**HfPtS4 (P2/m): choosing the biaxial strain in the (100) plane to reach a target mean nearest-neighbour distance**

For HfPtS4 (P2/m), we search for the biaxial strain in the (100) plane that brings the mean nearest-neighbour distance to 2.448 Å within 0.001 Å. Each run is a PBE+D3(BJ) calculation in VASP 6.6.1. For this question the available settings are -0.75, 0, +0.75 and +1.5 %. Intermediate values cannot be run.

The search begins at 0 %, with a result of 2.441 Å.

The result so far is too low, and stretching a crystal usually moves its atoms apart. On that basis the search continues with +1.5 %, which returns 2.448 Å. With this result inside the tolerance, the search is complete. It took two runs in total.